**Finding the share of Sb replaced by As that gives BaMg2Sb2 (P-3m1) the wanted Young's modulus**

Our goal here: a Young's modulus of 77.9 GPa for BaMg2Sb2 (P-3m1), within 1.0 GPa, by choosing the right share of Sb replaced by As. All runs are done with PBEsol in VASP 6.6.1. Runs can only be done at the following settings: 0, 25, 50, 75 and 100 %.

At 50 %, our first calculation gives 72.7 GPa. We are below the target and do not yet know which way to go, so we also run at 0 %. That gives 63.5 GPa. Fitting a straight line to the last two points gives about 78 %. The closest setting we can use is 75 %, with a result of 77.8 GPa. That is close enough to 77.9 GPa, and the search ends after three runs.